Matching a wanted density among crystals of three elements

There are 11 crystals of three elements to choose from. We want one with a density of 4.41 g/cm³, give or take 0.20 g/cm³. Each candidate is calculated in turn with PBE in VASP 6.6.1. For each candidate, the table shows its known mean atomic mass.

| candidate | structure | mean atomic mass (u) |
|---|---|---|
| Ti3CuBr | P4/mmm | 57.4 |
| Zr2HfS6 | R-3 | 61.5 |
| BeCd3Te4 | Pmn2_1 | 107.1 |
| ZrTi3C4 | Pm-3m | 35.4 |
| VCuSi3 | cubic perovskite | 39.7 |
| Rb2BaS2 | P-3m1 | 74.5 |
| Si2BiTe5 | I4/mmm | 112.9 |
| Al2BP3 | Cm | 26.3 |
| W2IF | P4/mmm | 128.4 |
| K2Be3Pd | P-3m1 | 35.3 |
| Sn2Sb3Te2 | R-3m | 122.6 |

For crystals of three elements, earlier results point one way. When the mean atomic mass is higher, the density is mostly higher too. That helps decide which candidate to try. The first candidate is ZrTi3C4. Its density comes out at 5.35 g/cm³. To bring the value down, we need a lower mean atomic mass. Al2BP3 has 26.3 u and gives 2.45 g/cm³. A straight line through the last two results puts the target at a mean atomic mass of about 32.5 u. Of the crystals left, K2Be3Pd comes closest, at 35.3 u. It gives 2.70 g/cm³. The search ends here without a match. Going by the results so far and the rule behind the search, the wanted crystal should have a mean atomic mass between 35.3 u and 35.4 u. None of the untried candidates falls in that range. The closest result came from ZrTi3C4, at 5.35 g/cm³.